**Searching among crystals that contain magnesium for a crystal with a given shear modulus**

The task is to pick from 14 crystals that contain magnesium one whose shear modulus is 37.9 GPa, to within 3.0 GPa. I run MACE-MPA-0+D3(BJ) calculations in MACE for one candidate after another. I start from the volumes per atom found in earlier calculations, listed here for each candidate.

| candidate | volume per atom (Å³) |
|---|---|
| MgZnCdO3 (P3m1) | 13.43 |
| MgZnCdO3 (Cm) | 13.34 |
| Mg2GeO4 (I-42d) | 12.26 |
| MgSn5O6 (P4mm) | 17.87 |
| Mg2In2Te2S3 (P-3m1) | 25.84 |
| SrMgTi2O6 (Fm-3m) | 11.61 |
| Mg2ZnBe2O5 (Imm2) | 9.64 |
| MgSn5O6 (Pmm2) | 17.92 |
| Mg4TiSnO8 (P2/m) | 10.81 |
| Mg2Al2Te2S3 (P-3m1) | 23.79 |
| Mg3ZnSiGeO8 (P3m1) | 10.88 |
| Li2MgO2 (P-3m1) | 8.53 |
| MgZn2Se3 (P3m1) | 23.97 |
| MgTaVO6 (Amm2) | 16.21 |

Earlier results for crystals that contain magnesium show that those with a larger volume per atom mostly have a lower shear modulus. I use this to choose the next candidate.

For Mg3ZnSiGeO8, my first candidate, I obtain 43.7 GPa. The value is too high, so the next candidate is Mg2GeO4, with a larger volume per atom of 12.26 Å³. It yields 36.3 GPa. This crystal meets the requirement, and the search ends.